We look for the pressure that brings the maximum atomic spin moment of VGa3 (Pm-3n) to 1.190 μB, with a tolerance of 0.300 μB. The calculations use WC as implemented in FLEUR MaX-R8.1. All calculations start from structures that had already been relaxed with PBEsol. We can run calculations at 0, 10, 15 and 20 GPa, and at no other settings.

At 0 GPa, the starting point, the result is 1.774 μB. Next came 10 GPa, which gave 0.488 μB. It was chosen because the first run, made at the outermost setting, had produced a value that was too high, leaving only the settings on one side. No available setting works here. The neighbouring settings 0 GPa and 10 GPa bracket the target of 1.190 μB, yet both miss it by more than the tolerance. The closest result comes from 0 GPa, at 1.774 μB. Drawing a straight line between the two results puts the target at roughly 4.5 GPa.